## What pressure gives Cs2MnAuCl6 (P-3m1) the wanted volume per atom

Question: at which pressure does the volume per atom of Cs2MnAuCl6 (P-3m1) reach 24.120 Å³, within 0.400 Å³? I answer it with PET-OMat-S calculations in UPET 0.3.1. Runs are possible at 0, 2, 4, 6 and 8 GPa only, so I have to work with those points.

At 2 GPa the first run gives 27.011 Å³.

Pressure lowers the volume per atom. With the current value too high, that points me to 6 GPa, and the run there gives 23.913 Å³. That is within the tolerance. At 6 GPa the value is 23.913 Å³, reached after two runs.